Search among crystals that contain silicon for a target volume per atom

Among 11 crystals that contain silicon, the search looks for a volume per atom of 11.027 Å³, allowing 0.500 Å³. Each candidate is calculated separately with GAM in VASP. The mean atomic mass of every candidate is already known and is listed below.

| candidate | mean atomic mass (u) |
|---|---|
| SiO2 (P3_221) | 20.0 |
| HfSiO4 (I4_1/amd) | 45.1 |
| SiSn3 (I-42d) | 96.1 |
| SiPbP2 (I-42d) | 74.3 |
| Ga2SiS (I-42d) | 49.9 |
| PdPt3Si8 (C2/m) | 76.4 |
| PtSi2 (fluorite) | 83.8 |
| TiPtSi (half-Heusler) | 90.3 |
| MgSiN2 (I-42d) | 20.1 |
| PdSi2 (fluorite) | 54.2 |
| TaVSi2As2 (P4mm) | 73.0 |

The choice of the next candidate follows a trend from earlier results for crystals that contain silicon: where the mean atomic mass is higher, the volume per atom is mostly larger as well.

Run 1: TaVSi2As2, with a volume per atom of 14.361 Å³. Too high. A crystal with a lower mean atomic mass is chosen, PdSi2 (54.2 u), and gives 15.486 Å³. With PdSi2, the value moved away from the target instead of toward it. The mean atomic mass is only a rough guide. The search proceeds. Since the value is above the target, the search moves to a lower mean atomic mass. MgSiN2, at 20.1 u, yields 10.684 Å³. With this result inside the tolerance, the crystal is identified and the search is complete after three runs.